Calculations with PBEsol in ABINIT 10.8.3 are used to track down the strain along [111] under uniaxial stress at which the volume per atom of AlSb (zinc blende) comes to 29.307 Å³, allowing a margin of 0.020 Å³. Because runs can only be performed at -1, -0.5, 0, +0.5 and +1 %, the question comes down to choosing among these settings.

Starting at 0 %, the calculation returns 29.176 Å³. So far the result is too low. Physics offers a guide here: stretching a crystal usually gives it more volume. Following that hint, the next run uses +0.5 % and yields 29.258 Å³.

A linear estimate from the last two runs points to roughly +0.80 %, so the next run uses the nearest available setting, +1 %, and yields 29.341 Å³. No available setting delivers the target of 29.307 Å³ within the tolerance. It lies between the results of the neighbouring settings +0.5 % and +1 %, of which +1 % is closer at 29.341 Å³. Drawing a straight line between those two results suggests the target would be met at around +0.80 %.